At which biaxial strain in the (100) plane does Ta5WN3 (Cm) have a mean nearest-neighbour distance of 2.1074 Å? Tolerance 0.0010 Å. Runs use r2SCAN in VASP 6.6.1. We can compute at -3, -2, -1 and 0 % and at no other settings.

At 0 % the value is 2.1258 Å. -2 % is next, because stretching a crystal usually moves its atoms apart and the value so far is too high. It gives 2.1081 Å. Close enough to 2.1074 Å. Search done after two runs.